The question is at which share of Si replaced by Sn the volume per atom of SiGe (zinc blende) reaches 30.00 Å³, within 0.40 Å³. Calculations with PET-OMat-S in UPET 0.3.1 answer it. The only settings that can be computed are 0, 25, 50, 75 and 100 %.

A first calculation at 50 % yields 25.69 Å³.

The result is below the target. A single run gives no direction. So a second run follows at 100 %, and it gives 30.00 Å³.

This is within the tolerance of the target. The search stops here.